## Finding the right strain along [1-100] under uniaxial stress for a chosen density in Ti2Ta2NbC5 (R3m)

At which strain along [1-100] under uniaxial stress does the density of Ti2Ta2NbC5 (R3m) reach 9.344 g/cm³, within 0.009 g/cm³? Calculations with PET-OMat-S in UPET 0.3.1 can answer this. Runs were possible at a fixed set of settings only. These were -3, -2, -1 and 0 %.

We start at 0 %. The result is 9.320 g/cm³. The current value is too low. Here the physics helps, since stretching a crystal usually lowers its density. The next setting is therefore -2 %. It gives 9.410 g/cm³.

Draw a straight line through the last two points. It reaches the target near -0.5 %. At -1 %, the nearest option, the result is 9.364 g/cm³. The search ends without a match. The target of 9.344 g/cm³ lies between the results for -1 % and 0 %, two neighbouring settings. Neither result is within the tolerance. The closest is -1 %, with 9.364 g/cm³. A straight line between the two results reaches the target at about -0.5 %.